We search 14 films that contain arsenic for an electron affinity of 4.120 eV, within 0.040 eV, calculating one candidate at a time with HSE06 in VASP. We take the crystal structures as relaxed beforehand with PBEsol, and compute everything here on top of them.

Earlier calculations tell us the band gap of all the candidates. Let us write them down.

```
candidate          crystal structure                    film  band gap (eV)
In3Sb2As(010)                   Imm2                  20.3 Å           0.81
GaAlAs2(11-20)                  P3m1                   6.0 Å           1.48
Na2Mg2SbAs(110)                 Pmma                   6.7 Å           1.18
B6As(0001)                      R-3m                   7.9 Å           2.21
KSn2AsBr2(11-20)               P-6m2                   6.3 Å           0.57
GaInAsP(11-20)                   R3m                   4.1 Å           2.43
Al6As5P(010)                      Cm                  18.0 Å           1.61
AlGa2Sb2As(010)                 Imm2                   4.2 Å           1.77
Cd2Si2AsP3(11-20)                  –  8 Å, As at the surface           1.08
CdAs(010)                          –  8 Å, As at the surface           1.27
In3As2P(100)                    Imm2                   6.4 Å           1.08
AlGa2As3(11-20)                 P3m1                   8.0 Å           1.68
GaIn4As4P(100)                 I-4m2                   6.3 Å           0.88
Al4AsP3(11-20)                   R3m                   3.9 Å           2.91
```

If we look at earlier results for films that contain arsenic, a larger band gap mostly comes with a smaller electron affinity. We choose the next candidate with that in mind.

1. We start with AlGa2As3(11-20), and its electron affinity comes out at 3.864 eV.
2. Too low. We move to a smaller band gap and take CdAs(010), whose band gap is 1.27 eV. It gives 3.656 eV.
3. The result for CdAs(010) moves away from the target, against the rule of thumb, so band gap is not all that matters. We keep searching. Since we're below the target, we try KSn2AsBr2(11-20), with its smaller band gap of 0.57 eV. It gives 4.092 eV.

That is the one we want, so we stop the search after three runs.